## Search among sheets that contain selenium for a target electron affinity

Target: an electron affinity of 3.93 eV, within 0.06 eV. Candidates: 13 sheets that contain selenium. Method: LDA in GPAW, one candidate per run. The crystal structures had been relaxed with PBE+D3(BJ) before these calculations.

Values of band gap for each candidate, from earlier calculations, are listed below.

```
candidate                      form  band gap (eV)
WMoSe4                 single layer            1.5
ZrHf2Se3S3             single layer            0.5
In3Se2S                single layer            1.6
TiPtSnSe6              single layer            0.4
Zr2Se3S                single layer            0.2
ZrHfSe3S               single layer            0.4
Bi4Te4SeS                  2 layers            0.5
Hf3Se2S4                   2 layers            0.5
ZrHfSe4                    2 layers            0.2
BiSbSe3     turned 180°, Se over Se            0.4
ZnSe                   single layer            2.2
GaSe        turned 180°, Se over Ga            1.4
GeAsSe                 single layer            1.8
```

Earlier results show that electron affinities of sheets that contain selenium mostly fall as their band gaps rise. The choice of candidates follows this. The first candidate is ZrHf2Se3S3. Its electron affinity comes out as 5.43 eV. Above target. Next is GeAsSe, with a larger band gap (1.8 eV). Result: 4.07 eV. The result exceeds the target. The next candidate has a larger band gap: ZnSe (2.2 eV), which gives 3.95 eV. With this result the target of 3.93 eV is met. This is the crystal sought.